Search among 9 films with (001) faces for an electron affinity of 4.24 eV, within 0.10 eV. Each candidate is calculated separately with HSE06, using VASP 6.6.1. The structures used here are those relaxed with PBEsol. Earlier calculations give the band gap for each candidate, as listed below.

| candidate | crystal structure | film | band gap (eV) |
|---|---|---|---|
| YbH2(001) | Pnma | 9.8 Å | 3.772 |
| CdSb(001) | Pbca | 4.3 Å | 1.455 |
| LiGaO2(001) | I4_1/amd | 4.3 Å | 2.576 |
| PtSnS(001) | P2_13 | 12.2 Å | 0.366 |
| Ag2Te(001) | P2_1/c | 3.8 Å | 0.484 |
| HfO2(001) | rutile | 6.4 Å | 5.731 |
| KCl(001) | rock salt | 18.7 Å | 6.258 |
| Ca3AsN(001) | Pnma | 13.3 Å | 0.951 |
| SiGe2Cl(001) | – | 10 Å, H-capped, Cl at the surface | 1.467 |

Within films with (001) faces, earlier results show that candidates with a larger band gap mostly have a smaller electron affinity. The next candidate is chosen accordingly. The search begins with SiGe2Cl(001), which gives 4.80 eV. Too high. Next is a crystal with a larger band gap, namely LiGaO2(001) (2.576 eV), which gives 4.29 eV. This is the crystal that was looked for. The search took two runs.